Our task is to find the biaxial strain in the (001) plane at which RuSi (P2_13) has a mean nearest-neighbour distance of 2.369 Å, within 0.001 Å. Calculations with LDA, run in SIESTA 5.4.2, will answer it. The choice is restricted to -1.5, -0.75, 0, +0.75 and +1.5 %, since these are the only settings at which a run can be made.

Our first calculation is made at 0 %. It gives 2.374 Å.
So far the value is too high. Physics gives a clear hint here: stretching a crystal usually moves its atoms apart. Following that hint, we move to -1.5 % and obtain 2.369 Å.
This meets the tolerance, and no further runs are needed.